Among 12 gallium-doped crystals, a crystal with a substitution energy of 1.2 eV within 0.1 eV is sought. The candidates are calculated one after another with r2SCAN in the unnamed code. Earlier calculations provide the change in volume per atom for each candidate, as summarized below.

```
candidate   crystal structure                      defect  change in volume (%)
AlB2                   P6/mmm  Ga-doped, cell of 72 atoms                   2.5
MoN                  P6_3/mmc  Ga-doped, cell of 32 atoms                   0.5
TaNb3Al12                P2/m  Ga-doped, cell of 32 atoms                   0.0
NiSi2                fluorite  Ga-doped, cell of 24 atoms                   4.4
PbO2                     Pnma  Ga-doped, cell of 24 atoms                  -1.5
FeCo3B4                    Pm  Ga-doped, cell of 32 atoms                   1.7
ThLaPt4Si4               Cmmm  Ga-doped, cell of 30 atoms                   1.2
VSiC2                    P3m1  Ga-doped, cell of 48 atoms                   0.7
In                     I4/mmm  Ga-doped, cell of 32 atoms                  -0.9
WSi2                   I4/mmm  Ga-doped, cell of 27 atoms                   1.5
Cu                        fcc  Ga-doped, cell of 27 atoms                   0.8
ScB2                   P6/mmm  Ga-doped, cell of 24 atoms                   4.9
```

The choice of candidates was guided by earlier results for gallium-doped crystals, according to which those with a larger change in volume per atom mostly show a higher substitution energy.

1. The first candidate is Ga-doped FeCo3B4, for which a substitution energy of 2.3 eV is obtained.
2. The value is too high, and Ga-doped VSiC2, having a smaller change in volume per atom of 0.7 %, is therefore examined. It gives 1.2 eV.

This crystal is therefore the one that was sought, and the search was concluded after two runs.